The question addressed here is which thickness of a film with (100) faces yields a band gap of 1.435 eV for SnO2 (rutile), within 0.020 eV. It is answered by PBEsol calculations in VASP 6.6.1. Runs are possible at 4.8, 7.2, 9.5 and 11.9 Å only, and no other settings were considered.

A first run at 7.2 Å gives 1.610 eV. This value is too high. Since a single run does not show in which direction the setting must be changed, a second calculation is performed at 4.8 Å, which gives 1.805 eV. The last change moved the result away from the target. The setting is therefore changed in the opposite direction, to 9.5 Å, which gives 1.561 eV. Although the last step was in the correct direction, it was too small. A run at 11.9 Å, further along, yields 1.437 eV. The target of 1.435 eV is met at 11.9 Å, where 1.437 eV is obtained.

For reference, the full sequence of runs is provided in the table that follows.

\begin{tabular}{lr}
\hline
thickness (Å) & band gap (eV) \\
\hline
7.2 & 1.610 \\
4.8 & 1.805 \\
9.5 & 1.561 \\
11.9 & 1.437 \\
\hline
\end{tabular}